Calculations with HSE06 in the unnamed code were used to find at which share of S replaced by Se the gap between filled and empty levels of AlAgS2 (P3m1) came to 2.85 eV, within 0.03 eV. At no setting other than 0, 5.56, 12.5 and 25 % was a run possible.

The search began at 25 %, where the calculation gave 2.15 eV. The value from the first run was too low, and that run had already used a setting at the limit of the range. This left settings on one side only. The run with 5.56 % gave 2.74 eV. A straight line through the last two runs reached the target at about 1.9 %. The nearest available setting, 0 %, gave 2.84 eV. This was within the tolerance, and the search ended.